The task is to pick, from 11 cadmium-doped crystals, a crystal whose change in volume per atom is 2.603 %, give or take 0.200 %. Each candidate is calculated in turn with r2SCAN+rVV10, using the unnamed code. Earlier calculations give us the distance to the site's neighbours of every candidate. These values are collected in the following table.

```
candidate   crystal structure                      defect  mean distance to neighbours (Å)
In2Si2O7                Fd-3m  Cd-doped, cell of 44 atoms                           2.1131
PbTe                rock salt  Cd-doped, cell of 32 atoms                           3.1217
ZnCu2GeS4               I-42m  Cd-doped, cell of 40 atoms                           2.5146
SrTiO3                 I4/mcm  Cd-doped, cell of 40 atoms                           2.1198
Fe                        fcc  Cd-doped, cell of 27 atoms                           2.6203
Ti2In5                 P4/mbm  Cd-doped, cell of 28 atoms                           3.0343
SiTe2               CdI2 type  Cd-doped, cell of 27 atoms                           2.8919
SrLiTiH6                F-43m  Cd-doped, cell of 36 atoms                           1.9517
Al6Ni2CuPt               P3m1  Cd-doped, cell of 30 atoms                           2.5715
GeBi2Te4                 R-3m  Cd-doped, cell of 28 atoms                           3.0809
SnO                    P4/nmm  Cd-doped, cell of 32 atoms                           2.3131
```

Earlier calculations on cadmium-doped crystals show a trend that guides our choice: crystals of this kind with a larger distance to the site's neighbours mostly have a smaller change in volume per atom. The first candidate is Cd-doped GeBi2Te4. Its change in volume per atom comes out as −2.410 %. Since the value is too low, a crystal with a smaller distance to the site's neighbours is chosen next. This is Cd-doped SrLiTiH6, with 1.9517 Å, and it gives 2.660 %. This falls within the tolerance, so the search is complete after two runs, and this crystal is our answer.